Calculations with PBE+D3(BJ) in VASP are used to find out at which biaxial strain in the (001) plane the density of NbW3SeS7 (Pm) equals 7.176 g/cm³, to within 0.030 g/cm³. Only the settings -2, -1, 0, +1 and +2 % can be computed.

The search starts at 0 %, where the result is 7.322 g/cm³. A result that is too high can be corrected with a known relation, namely that stretching a crystal usually lowers its density. Following it, the search continues at +2 %, which gives 7.071 g/cm³.

A linear estimate from the last two results places the target near +1.2 %. The next run is therefore at +1 %, the closest setting available, and it gives 7.195 g/cm³. This value matches 7.176 g/cm³ within the tolerance, which ends the search.

Here is the complete set of runs from this workflow, arranged by the order of execution.

| strain (%) | density (g/cm³) |
|---|---|
| 0 | 7.322 |
| 2 | 7.071 |
| 1 | 7.195 |